This record addresses the following question: which of 12 crystals that contain silicon has an effective electron mass of 0.546 mₑ, within 0.020 mₑ? The effective electron mass is calculated for one candidate at a time with PBEsol in CP2K 2026.2. Prior to these calculations, all structures had been relaxed using r2SCAN. For reference, the band gaps of the candidates, taken from earlier calculations, are as follows.

| candidate | structure | band gap (eV) |
|---|---|---|
| SnSiO4 | Cc | 3.119 |
| Si2GeSnO8 | Imm2 | 2.516 |
| Si2GeO6 | C222 | 4.671 |
| Y12SiO20 | I23 | 2.894 |
| SiO2 | P6_3/mmc | 5.465 |
| SiGeO4 | I4_1md | 2.964 |
| SiGeO4 | P2_1 | 4.413 |
| Si2SnN4 | Imma | 1.782 |
| SnSiO4 | I-4 | 3.488 |
| Hf3Si3N8 | P-6 | 2.211 |
| SnSiO4 | P321 | 2.507 |
| SiP12O20 | I23 | 3.200 |

The search draws on a tendency seen in earlier results for crystals that contain silicon, where those with a larger band gap mostly also have a larger effective electron mass.

For SiO2, the first crystal calculated, the effective electron mass is 0.604 mₑ. As the result exceeds the target, the next candidate should have a smaller band gap. Si2GeO6, with 4.671 eV, yields 0.546 mₑ. With this result the target of 0.546 mₑ is met within the tolerance, and this crystal is therefore the answer.